Our task is to find the biaxial strain in the (001) plane at which Hf4CN3 (Cmmm) has a volume per atom of 12.147 Å³, within 0.020 Å³. Calculations with PBE, run in the unnamed code, will answer it. Only the settings -1, -0.5, 0, +0.5 and +1 % are open to calculation, and no values in between can be tried.

We begin at −1 % and obtain 11.814 Å³.

So far the value is too low. Physics gives a clear hint here: stretching a crystal usually gives it more volume. Following that hint, we move to 0 % and obtain 11.977 Å³.

The last two points, joined by a straight line, reach the target at about +1.04 %. At +1 %, the nearest setting, the result is 12.146 Å³.

This result lies within the tolerance, which completes the search.